A minimum direct gap of 0.44 eV, to within 0.10 eV, is the aim of a search among 15 crystals of space group Cm. Candidates are calculated one at a time with r2SCAN in the unnamed code. Structures relaxed previously with PBEsol were used for these calculations.

For every candidate, the mean atomic mass is already available, as listed below.

```
candidate	mean atomic mass (u)
GaInO3	46.5
Ga3AlN4	36.5
Al2In4Sb3P3	81.0
Si3Sn2	64.3
ScGe2Sb3Te4Se4	98.7
Al5In3P8	45.4
Al5In3Sb8	90.8
VGaC2	36.2
Al5In3As8	67.4
Al3SbAsP	51.4
LaScTa2O8	56.1
Al5In3N8	37.0
AlGa2InO6	37.7
AlGa4SbAs4	72.7
ScGe2SbTe5	105.6
```

For crystals of space group Cm, a higher mean atomic mass has mostly been found together with a smaller minimum direct gap. The next candidate is chosen on this basis.

As the first candidate, VGaC2 is calculated, and its minimum direct gap comes out as 0.76 eV. Since the target has been exceeded, Al5In3P8 is chosen for its higher mean atomic mass of 45.4 u, and it gives 1.92 eV. Against the rule of thumb, the result for Al5In3P8 lies further from the target, so other factors besides the mean atomic mass must play a role. The search continues. As the value is too high, AlGa4SbAs4 is calculated next, its mean atomic mass being higher at 72.7 u. The result is 0.84 eV. Linear estimation from the last two results gives a mean atomic mass of about 82.8 u. The nearest remaining candidate, Al2In4Sb3P3 (81.0 u), is calculated and gives 0.53 eV. This crystal matches the target of 0.44 eV, and the search is stopped.